# Biaxial strain in the (10-10) plane as a control on the in-plane stress of Ga3NO3 (P6_3/m)

The task is to find the biaxial strain in the (10-10) plane at which the in-plane stress of Ga3NO3 (P6_3/m) reaches −5.207 GPa, within 0.500 GPa, using PBEsol calculations in VASP 6.6.1. The available settings were limited to -2.4, -1.2, +1.2 and +2.4 %.

Starting at −1.2 %, the calculation gives −2.518 GPa.

The value so far is too high. Since more stretching needs more tensile stress, the next setting is −2.4 %, which gives −5.078 GPa. Here the target of −5.207 GPa is met within the tolerance, after two runs in total.